## Searching crystals of space group P3m1 for a target minimum optical phonon frequency

Among 16 crystals of space group P3m1, one with a minimum optical phonon frequency of 34.34 cm⁻¹ (tolerance 5.00 cm⁻¹) is wanted. Candidates are calculated singly with PBEsol in the unnamed code.

For each candidate, the bulk modulus is already known from previous calculations:

```json
[
  {"candidate": "AlB5As2P4", "bulk modulus (GPa)": 132},
  {"candidate": "Ti2NbCN2", "bulk modulus (GPa)": 300},
  {"candidate": "HfRuN", "bulk modulus (GPa)": 221},
  {"candidate": "InAuPd2", "bulk modulus (GPa)": 142},
  {"candidate": "AlGaInAs3", "bulk modulus (GPa)": 65},
  {"candidate": "NbGaN2", "bulk modulus (GPa)": 191},
  {"candidate": "InAgAuSb", "bulk modulus (GPa)": 83},
  {"candidate": "Pt2RhIr", "bulk modulus (GPa)": 308},
  {"candidate": "AlIn2Sb2P", "bulk modulus (GPa)": 52},
  {"candidate": "HfWC", "bulk modulus (GPa)": 248},
  {"candidate": "GaIn5SbAs5", "bulk modulus (GPa)": 54},
  {"candidate": "Ga5InAs6", "bulk modulus (GPa)": 64},
  {"candidate": "TaVMoP3", "bulk modulus (GPa)": 212},
  {"candidate": "YGaInN3", "bulk modulus (GPa)": 182},
  {"candidate": "Al3NiCuRu", "bulk modulus (GPa)": 172},
  {"candidate": "Ti2MoCN2", "bulk modulus (GPa)": 308}
]
```

Among crystals of space group P3m1, a higher bulk modulus has mostly gone with a higher minimum optical phonon frequency in earlier results. The search uses this to pick candidates. First, Al3NiCuRu is calculated, giving a minimum optical phonon frequency of 130.93 cm⁻¹. Since the value is too high, we choose AlIn2Sb2P, whose bulk modulus is lower at 52 GPa. The result is 32.41 cm⁻¹. This crystal matches the target of 34.34 cm⁻¹, and the search ends after two runs.